Which of 15 crystals of space group P-6m2 has a degree of spin polarisation near the Fermi level of 60.0 %, within 3.0 %? Candidates are run in turn with PBEsol in VASP. Relaxation of the structures had been done separately with PBE. Values of mean atomic mass, available for all candidates, are given in the following table.

| candidate | mean atomic mass (u) |
|---|---|
| Fe2BiP | 87.91 |
| Mn2In2N3Cl3 | 48.79 |
| CoBC | 27.25 |
| ScCo4Si | 51.46 |
| Rb4CuPBr3 | 75.12 |
| La2Mn2N3Cl3 | 53.61 |
| Mn6SnBi | 82.16 |
| Mn2BiSb | 110.15 |
| Mn2SbAs | 76.64 |
| V2SeS | 53.23 |
| Fe3W3Sn2 | 119.56 |
| V3Fe3Sn2 | 69.72 |
| MnBC | 25.92 |
| Mn2CdSb | 86.01 |
| Fe3Mo3Sn2 | 86.60 |

The choice of candidates follows a trend seen earlier for crystals of space group P-6m2. Where the mean atomic mass is higher, the degree of spin polarisation near the Fermi level is mostly lower.

The search begins with Fe3W3Sn2, for which the result is 4.8 %.

Below target. The next candidate, V3Fe3Sn2, has a lower mean atomic mass of 69.72 u and returns 12.8 %.

Since the result is below target, CoBC is chosen for its lower mean atomic mass of 27.25 u. It gives 87.0 %.

By a linear estimate the target corresponds to a mean atomic mass of about 42.70 u. The nearest remaining candidate, Mn2In2N3Cl3 (48.79 u), gives 67.6 %.

Linear estimate from the last two points: mean atomic mass about 57.23 u. The closest remaining candidate is La2Mn2N3Cl3, at 53.61 u, which yields 19.7 %.

This is too low, so a crystal with a lower mean atomic mass is next: ScCo4Si, with 51.46 u. It gives 59.6 %.

The value agrees with 60.0 % within tolerance, which identifies this crystal as the one being searched for.